### Determination of the biaxial strain in the (001) plane at which Sc2Al3Pd3 (P-4m2) attains a given mean nearest-neighbour distance

The question to be answered is at which biaxial strain in the (001) plane the mean nearest-neighbour distance of Sc2Al3Pd3 (P-4m2) reaches 2.7879 Å, within 0.0030 Å. It is answered by calculations with PBEsol in the unnamed code. The settings at which a calculation may be performed are restricted to 0, +0.75, +1.5 and +2.25 %.

At +1.5 %, the calculation yields 2.8101 Å.

It is known that stretching a crystal usually moves its atoms apart. With the current value too high, the setting is therefore moved to 0 %, and 2.7682 Å is obtained.

If the last two points are joined by a straight line, the target is met at roughly +0.71 %. At +0.75 %, the nearest setting that can be used, the result is 2.7892 Å.

The required value, 2.7879 Å, is reproduced within the tolerance, and the search is concluded.